The minimum direct gap of CO2 (Pbcn) as a function of pressure

Calculations with TASK, run in VASP, were set up to find the pressure at which the minimum direct gap of CO2 (Pbcn) reached 9.405 eV, give or take 0.030 eV. Before these calculations, the crystal structures had been relaxed with HSE06+D3. Only a fixed set of settings was available for the simulations: 0, 1.5, 3, 4.5 and 6 GPa.

The search began at 0 GPa, which gave 9.647 eV.

The first run had used the setting at one end of the range, and its value came out too high. That left only settings on one side, so the next run used 1.5 GPa, which gave 9.405 eV.

With that, the target of 9.405 eV was met, and the search stopped.